## Matching a required uniaxial stress of CuPd (CsCl type) through the strain along [110] under uniaxial stress

Using PBEsol in the unnamed plane-wave code, we searched for the strain along [110] under uniaxial stress at which the uniaxial stress of CuPd (CsCl type) came to 2.8 GPa, within 0.2 GPa. Runs were possible only at the settings -2, -1, +1 and +2 %, so the calculations were limited to these values.

I started at +1 %, which gave 1.3 GPa. At this point the value was too low. From physics, more stretching needs more tensile stress. Following this, +2 % was run next and gave 2.7 GPa. Since this lay within the tolerance, no further runs were needed, and two runs had been made in total.